The task is to find, among 11 films with (010) faces, a crystal whose band gap is 2.380 eV within 0.100 eV. The calculations use r2SCAN+rVV10 in the unnamed plane-wave code. They are done one candidate at a time.

Previous calculations already give one property for each candidate. That property is the mean nearest-neighbour distance. The table shows it.

| candidate | crystal structure | film | mean nearest-neighbour distance (Å) |
|---|---|---|---|
| Ni2SiGe(010) | Pmc2_1 | 11.2 Å | 2.27 |
| SrW2O6(010) | C2/m | 4.4 Å | 1.88 |
| Sn3PbO8(010) | Cmmm | 10.4 Å | 2.03 |
| NbVO5(010) | Cm | 9.2 Å | 1.74 |
| VCoCu(010) | Imm2 | 10.5 Å | 2.44 |
| Ni2PtIrSi4(010) | – | 12 Å, Pt at the surface | 2.32 |
| AlGa3PN3(010) | Cm | 8.3 Å | 1.94 |
| HfO2(010) | Pnma | 8.2 Å | 2.08 |
| NbWMo2(010) | Cmm2 | 4.5 Å | 2.56 |
| NiPtSiGe(010) | P2_1/m | 3.5 Å | 2.27 |
| MgVO3(010) | Cmcm | 10.1 Å | 1.81 |

Among films with (010) faces, a larger mean nearest-neighbour distance mostly goes with a smaller band gap. Earlier results show this. It guides which candidate to try next. The first candidate is SrW2O6(010). Its band gap comes out as 2.969 eV. The last result is too high. So the next candidate has a larger mean nearest-neighbour distance: Sn3PbO8(010), at 2.03 Å. It gives 0.632 eV. Linear estimate from the last two results: mean nearest-neighbour distance about 1.92 Å. Closest remaining candidate AlGa3PN3(010) (1.94 Å) gives 1.608 eV. The search ends here without a match. From the results so far and the rule that guided the search, the wanted crystal should have a mean nearest-neighbour distance between 1.88 Å and 1.94 Å. None of the untried candidates has a mean nearest-neighbour distance in that range. The closest result was that of SrW2O6(010), at 2.969 eV.